The goal here is to find, among 15 crystals that contain potassium, one with a refractive index of 1.622, within 0.030. Candidates were calculated one after another with PBEsol in VASP. Previous calculations already provide the minimum direct gap for all candidates. They are collected in the table.

```
candidate,structure,minimum direct gap (eV)
KLiZnS2,I-4m2,2.54
K2Ca2BrCl5,Cmmm,4.45
KO,P-62m,2.23
RbKS,P4/nmm,2.16
K2SiO3,Cmc2_1,3.94
K2Y2S3O,Pm,2.19
K5PS4Cl2,Amm2,2.79
KClO3,Pnma,5.56
K2TeCl6,Fm-3m,2.67
KNaTe,Pnma,1.98
KTlI2,P-3m1,2.79
K2PtCl6,P4/mnc,1.74
KNa2TlF6,Fm-3m,3.74
KMgSb,P4/nmm,1.31
K2AgI3,P-3m1,2.42
```

Within crystals that contain potassium, the minimum direct gap and the refractive index have mostly moved in opposite directions in earlier results: a larger minimum direct gap, a lower refractive index. That helps decide where to look.

Starting with KMgSb, the calculated refractive index is 2.785. Above the target, so the search turns to a larger minimum direct gap. For KClO3, with a minimum direct gap of 5.56 eV, the result is 1.520. That is too low, so a crystal with a smaller minimum direct gap comes next: K2Ca2BrCl5, with a minimum direct gap of 4.45 eV. It gives 1.634. This crystal meets the target of 1.622 and is the one we wanted. The search took three runs.